The goal is a lattice parameter a of 5.309 Å for Ta3NbC3 (R3m), with a tolerance of 0.009 Å, and the setting we vary is the share of Ta replaced by W. Each run is a PET-OMat-S calculation in UPET. The set of possible runs is limited to 0, 16.7, 66.7, 83.3 and 100 %.

At 0 %, the first calculation comes out at 5.451 Å. So the opening run was at the edge of the range, and it gave too high a value. There is no room to go further out, which means every remaining candidate is on one side. We take 16.7 % next and get 5.408 Å. Using a straight line through the two latest runs, we'd expect the target at about 55 %. We run the nearest setting, 66.7 %, and get 5.352 Å. That went the right way without reaching the target. Going further, to 83.3 %, gives 5.312 Å. So the result falls within the tolerance, and the search is finished after four runs.